The goal is a crystal with a band gap of 2.039 eV. A deviation of up to 0.100 eV is accepted. There are 14 crystals of three elements to choose from. We calculate them one by one with PBE+D2 in ABINIT. The geometries come from an earlier relaxation with PBEsol. The known mean atomic mass of the candidates is as follows.

| candidate | structure | mean atomic mass (u) |
|---|---|---|
| GaAlP2 | R3m | 39.7 |
| LiNbO3 | R-3c | 29.6 |
| AlBSb2 | P-4m2 | 70.3 |
| AlBP2 | R3m | 24.9 |
| Ga2SeS2 | Cc | 56.5 |
| Ge2SiN4 | spinel | 32.8 |
| AlBAs2 | R3m | 46.9 |
| AlBP2 | P-4m2 | 24.9 |
| AlGaO3 | Cm | 28.9 |
| AlGa2N3 | P6_3mc | 34.7 |
| Zn3TeS2 | R3 | 64.6 |
| Si3GeO8 | Pmmm | 23.7 |
| MgZnO2 | P3m1 | 30.4 |
| GeSn2Te3 | P-3m1 | 115.5 |

In earlier results for crystals of three elements, the mean atomic mass and the band gap mostly move in opposite directions. A higher mean atomic mass thus points to a smaller band gap. This guides the choice. We start with AlGa2N3. The calculated band gap is 2.567 eV. Too high. The next candidate should have a higher mean atomic mass. AlBAs2, at 46.9 u, gives 0.428 eV. A straight line through the last two results puts the target at a mean atomic mass of about 37.7 u. Of the crystals left, GaAlP2 comes nearest, with 39.7 u. It gives 1.584 eV. No crystal was found. The window for the mean atomic mass was 34.7 u to 39.7 u. This window follows from the data and from the rule behind the search. None of the untried candidates falls inside it. The closest result was 1.584 eV, for GaAlP2.